Finding the thickness of a film with (110) faces at which InN (zinc blende) reaches a target band gap

To locate the thickness of a film with (110) faces at which InN (zinc blende) attains a band gap of 0.425 eV within 0.020 eV, we performed PBE calculations in Quantum ESPRESSO 7.5 at several settings. Runs are available at 5.4, 8.9, 12.5 and 16.1 Å and at no other setting.

A first calculation at 12.5 Å gives a value of 0.316 eV.

The result lies below the target. One run alone does not reveal the direction in which to move, so we try 5.4 Å next and obtain 0.588 eV.

The target lies between the results at 5.4 Å and 12.5 Å, so the next run is made at 8.9 Å, between these two settings. It gives 0.425 eV.

The result therefore agrees with the target of 0.425 eV within the tolerance, and no further runs are needed.